Calculations with MACE-MPA-0 in MACE are used to find the share of Ag replaced by Pt at which the lattice parameter a of Ag (C2/m) equals 4.1606 Å to within 0.0020 Å. Only the settings 0, 3.7, 6.25 and 12.5 % were available for the runs.

A first run is made at 6.25 % and gives 4.1444 Å. One run does not reveal in which direction a higher value lies, so a second run is made at 12.5 %. The result is 4.1250 Å.

A straight line through the last two runs reaches the target at about 1.0 %. The nearest available setting is 0 %, and it gives 4.1616 Å. Here the tolerance is met, and the search stops after three runs in total.